The task is to find, among 14 crystals that contain titanium, one with a density of states near the Fermi level within 0.020 states/eV per atom of 0.759 states/eV per atom. Each candidate requires a separate r2SCAN calculation in VASP. The mean nearest-neighbour distance of each candidate is known from earlier calculations and is listed below.

| candidate | mean nearest-neighbour distance (Å) |
|---|---|
| TiPbSe3 (cubic perovskite) | 2.7048 |
| Ti2CN (R-3m) | 2.1392 |
| Hf2Ti2VN5 (C2/m) | 2.0850 |
| ZrTi3N4 (Cmmm) | 2.1389 |
| Ti3Pt (Pm-3n) | 2.5867 |
| Zr2Ti2NbN5 (C2/m) | 2.1531 |
| Ti4C3N (Pm-3m) | 2.1528 |
| ZrTiC (R3m) | 2.1844 |
| Zr2Ti2CN3 (R-3m) | 2.2130 |
| Ti2CoPtSi4 (Pm) | 2.4181 |
| Ti4Al3Si (Cmmm) | 2.7702 |
| Ti3Al2Ga (C2/m) | 2.7973 |
| TiMoGe (R3m) | 2.5779 |
| TiNbMo4 (P2/m) | 2.7073 |

For crystals that contain titanium, earlier results indicate that the density of states near the Fermi level is mostly higher where the mean nearest-neighbour distance is larger. The search uses this as a guide.

1. ZrTiC is calculated first. Its density of states near the Fermi level is 0.574 states/eV per atom.
2. The result falls short of the target. The next candidate has a larger mean nearest-neighbour distance: Ti2CoPtSi4 (2.4181 Å), giving 0.536 states/eV per atom.
3. The result for Ti2CoPtSi4 moved away from the target, contrary to the rule of thumb, so the mean nearest-neighbour distance does not determine the outcome alone. The search continues. Since the value lies below the target, TiPbSe3 is chosen for its larger mean nearest-neighbour distance of 2.7048 Å. It yields 0.388 states/eV per atom.
4. For TiPbSe3 the value departs from the target against the expected trend. Factors other than the mean nearest-neighbour distance evidently contribute, and the search proceeds. Since the value lies below the target, Ti3Al2Ga is chosen for its larger mean nearest-neighbour distance of 2.7973 Å. It yields 0.740 states/eV per atom.

With 0.740 states/eV per atom, Ti3Al2Ga meets the target of 0.759 states/eV per atom after four runs.